This entry searches for the biaxial strain in the (001) plane at which the Fermi velocity of CoAgAu2 (Pmm2) is 2.54 ×10⁵ m/s, allowing 0.01 ×10⁵ m/s. LDA calculations in SIESTA supply the values. The structures used here come from earlier relaxations with PBE. The calculations can be set up at 0, +0.5, +1 and +1.5 %, and at no other settings.

The run at +1.5 % comes out at 2.48 ×10⁵ m/s.
The starting point was the extreme setting, and the value it produced was too low. Because no setting lies further out, the remaining candidates are all on one side. Running +1 % gives 2.52 ×10⁵ m/s.
The last step went the right way but not far enough, so the next run is at +0.5 %. It gives 2.54 ×10⁵ m/s.
That is close enough to the target of 2.54 ×10⁵ m/s, and the search stops after three runs.